The question was at which pressure the density of NiPtAsI (P3m1) would reach 9.704 g/cm³, within 0.030 g/cm³. Calculations with PBE in CP2K were used to answer it. No settings other than 0, 2, 4 and 6 GPa could be used for the runs.

At 0 GPa, the first calculation yielded 9.247 g/cm³. So far the result had been too low. It is known that pressure raises the density. The search therefore moved to 2 GPa, and this gave 9.493 g/cm³. A straight line through the last two runs reached the target at about 3.7 GPa. The nearest available setting was 4 GPa, which gave 9.710 g/cm³. With this value inside the tolerance, the search was complete after three runs.